Among 13 crystals that contain germanium, we want one whose band gap is 3.21 eV, within 0.10 eV. The band gap is calculated for each candidate in turn, with PBE in GPAW 26.7.0. The crystal structures had been relaxed beforehand with LDA. Each candidate's mean atomic mass is known beforehand and is listed here.

\begin{tabular}{lrr}
\hline
candidate & structure & mean atomic mass (u) \\
\hline
Hf2GeSnO8 & Immm & 56 \\
Li6Zn2Ir6GeSn & Fmm2 & 95 \\
PtIrGe2 & Pmn2\_1 & 133 \\
Si4Ge3C & Cm & 43 \\
NiPt7Si6Ge2 & Pm & 109 \\
Ge2SiN4 & Pm & 33 \\
SiGeO4 & I4\_1md & 27 \\
Li6Zn2Pt6GeSn & Fmm2 & 96 \\
Si7Ge3 & Cm & 41 \\
Zr2GeSnO8 & Immm & 42 \\
Hf3GeSn4N8 & Pm & 75 \\
Mg2TiGeO6 & R3 & 27 \\
ZrTiGe2O6 & I4mm & 38 \\
\hline
\end{tabular}

Among crystals that contain germanium, those with a higher mean atomic mass mostly have a smaller band gap, judging by earlier results. That shapes which candidate we try.

Starting with ZrTiGe2O6, we get a band gap of 1.50 eV.

The result is below target, so a lower mean atomic mass is called for. SiGeO4 has 27 u and comes out at 3.34 eV.

Too high. Next is Ge2SiN4, whose mean atomic mass is higher at 33 u, and it gives 3.19 eV.

That matches the target of 3.21 eV, and the search ends with this crystal.